At which strain along [001] under uniaxial stress does the volume per atom of Ba2TiTaO6 (P4/mmm) come to 13.394 Å³, within 0.009 Å³? Calculations with r2SCAN, run in VASP 6.6.1, are used to answer this. Runs are restricted to the settings 0, +0.8, +1.6 and +2.4 %.

A first run at 0 % gives 13.334 Å³. So far the result is too low. It is known that stretching a crystal usually gives it more volume. The next setting was therefore +0.8 %, which gave 13.393 Å³. With this, the target of 13.394 Å³ is matched within the tolerance. The search ends here.